## Search over biaxial strain in the (001) plane for a specified in-plane stress of PbTiO3 (I4/m)

This entry records a search for the biaxial strain in the (001) plane at which PbTiO3 (I4/m) has an in-plane stress of 1.1 GPa, to within 0.2 GPa. All runs use PBE in VASP 6.6.1. Only the settings -3, -1.5, +1.5 and +3 % were available for the calculations.

A first calculation was made at +3 %. It gave 2.0 GPa. Since the value so far is too high and more stretching needs more tensile stress, the search continued with −1.5 %. This run gave −1.3 GPa.

A linear estimate from the last two results places the target near +1.8 %. The run at +1.5 %, the closest setting available, gave 1.1 GPa. The result agrees with the target of 1.1 GPa within the tolerance, so no further runs are needed. The search took three runs.